For ThZrTiO6 (Cm), the transverse strain is to be brought to -0.560 %, within 0.060 %, by choosing the strain along [100] under uniaxial stress. Calculations with PBEsol in the unnamed code at different settings settle the question. Calculations are available only at -1.6, -0.8, +0.8 and +1.6 %, so the answer has to be chosen from among these settings.

At +0.8 %, the first run gives a value of -0.278 %. We know that a crystal that is stretched in one direction usually shrinks across it. With the value so far too high, this tells us to continue with +1.6 %, and that run yields -0.556 %. With this result inside the tolerance, the search is finished.